Choosing the strain along [010] under uniaxial stress that gives ZrTiSi4 (F222) a wanted density

This search concerns ZrTiSi4 (F222) and its density. The target is 4.457 g/cm³, with a tolerance of 0.004 g/cm³. The setting to vary is the strain along [010] under uniaxial stress, and the runs use PBE in GPAW. Calculations are available only at -0.8, 0, +0.8 and +1.6 %.

The first run is at 0 %. It gives 4.487 g/cm³. At this point the value is too high. The relevant fact is that stretching a crystal usually lowers its density. This points to +0.8 % as the next setting. The run gives 4.458 g/cm³. The result lies within the tolerance. The search took two runs in total.